A target band gap of 0.243 eV for GaInS2 (P-6m2), within 0.040 eV, is approached by varying the biaxial strain in the (0001) plane, with each run computed using PBE+D3(BJ) in GPAW. Runs could be performed at 0, +1.5, +3 and +4.5 % only.

The search is started at 0 %, where 1.035 eV is obtained. The value from the first run at an extreme setting was found to be too high, which left settings on one side only. +3 % was taken next and gave 0.484 eV.

Linear estimation based on the last two runs gives a setting of about +4.3 %. The run at +4.5 %, the closest available, results in 0.227 eV. This result is within the tolerance, so the search was concluded.